Thickness of a film with (11-20) faces and the minimum direct gap of InBPN (P3m1)

The task is to find the thickness of a film with (11-20) faces that brings the minimum direct gap of InBPN (P3m1) to 0.923 eV. A deviation of up to 0.020 eV is accepted. We use r2SCAN in the unnamed code. We can compute results at 5.1, 6.8, 8.4 and 10.1 Å, and at no other setting.

We start at 6.8 Å. The result is 0.796 eV. The result falls short of the target. We need a second point to find the direction. At 10.1 Å we get 0.570 eV.

This moved away from the target. We turn to the other side, at 5.1 Å. The result is 0.912 eV. This is close enough to the target of 0.923 eV. The search stops here.

Each run is listed in the table below, in sequence.

| thickness (Å) | minimum direct gap (eV) |
|---|---|
| 6.8 | 0.796 |
| 10.1 | 0.570 |
| 5.1 | 0.912 |